Using MACE-MPA-0 in MACE, I searched for the strain along [010] under uniaxial stress that brings the transverse strain of BaSrZr2O6 (Amm2) to 0.20 %, within 0.04 %. The available settings are -1.5, -0.75, +0.75 and +1.5 %. No runs are possible between or beyond these values.

I started at +1.5 %, which gave -0.42 %. At this point the result was too low. It is known that a crystal that is stretched in one direction usually shrinks across it, and that told me which side to search on. The next setting was +0.75 %, with a result of -0.21 %.

A linear estimate from the last two runs points to about -0.71 %. I used -0.75 %, the closest available setting, and it gave 0.22 %. Since this lies within the tolerance, no further runs were needed. The search took three runs in total.